### Thickness of a film with (001) faces and the electron affinity of Mg2ZnO3 (Immm)

This section determines the thickness of a film with (001) faces at which the electron affinity of Mg2ZnO3 (Immm) reaches 2.959 eV, within 0.020 eV, using PBE calculations in Quantum ESPRESSO. Runs can be carried out at 4.5, 9.1, 13.6 and 18.1 Å, and at no other setting.

The search begins at 9.1 Å, where the result is 3.054 eV.

The value is above the target, but one result cannot show how the setting should change. A second run at 18.1 Å gives 2.918 eV.

As 9.1 Å and 18.1 Å give results on either side of the target, the next setting is 13.6 Å. It yields 2.961 eV.

The target of 2.959 eV is thereby met within the tolerance, and the search ends after three runs.